The task: find the biaxial strain in the (0001) plane at which SiC (P6_3mc) has an effective hole mass of 0.683 mₑ, give or take 0.020 mₑ. Each trial is a PBEsol calculation run in PySCF. Keep in mind that results can be obtained for -2.4, -1.6, -0.8 and 0 % only, so those are the settings we can check.

At 0 %, the first calculation gives 0.632 mₑ. We began at one end of the range and got a value below the target. The search can only continue in one direction now. Trying -1.6 % gives 0.750 mₑ. Using a linear estimate through the last two points gives about -0.69 %. The nearest setting is -0.8 %, and there the value is 0.743 mₑ. No setting meets the target. The neighbouring settings -0.8 % and 0 % give results on either side of 0.683 mₑ, yet both miss the tolerance. Of the two, 0 % comes closest with 0.632 mₑ. Drawing a straight line between them, we would expect the target at about -0.37 %.